Problem: which of 9 films with (110) faces has a surface energy of 2.0 J/m², within 0.1 J/m²? The surface energy is calculated with r2SCAN in VASP, one candidate at a time.

The table gives the mean nearest-neighbour distance of the candidates, taken from earlier calculations.

| candidate | crystal structure | film | mean nearest-neighbour distance (Å) |
|---|---|---|---|
| Ac(110) | fcc | 7.8 Å | 3.88 |
| TaNbRu2(110) | P4/mmm | 10.7 Å | 2.65 |
| Ag5Au4(110) | I4/mmm | 12.2 Å | 2.88 |
| AlN(110) | zinc blende | 15.5 Å | 1.86 |
| Si2N2O(110) | Cmc2_1 | 14.2 Å | 1.65 |
| HfNbC2(110) | P4/mmm | 9.1 Å | 2.20 |
| SrSe(110) | rock salt | 13.2 Å | 3.06 |
| V2RuMo(110) | Heusler | 4.2 Å | 2.44 |
| Cd3TeSe2(110) | Cmc2_1 | 8.7 Å | 2.63 |

Earlier results for films with (110) faces show that those with a larger mean nearest-neighbour distance mostly have a lower surface energy. This guides the choice of the next candidate.

1. Cd3TeSe2(110) is calculated first and gives 0.3 J/m².
2. The last result is too low, so the next candidate has a smaller mean nearest-neighbour distance: Si2N2O(110), with 1.65 Å. It gives 2.1 J/m².

This is the crystal that was looked for. The search took two runs.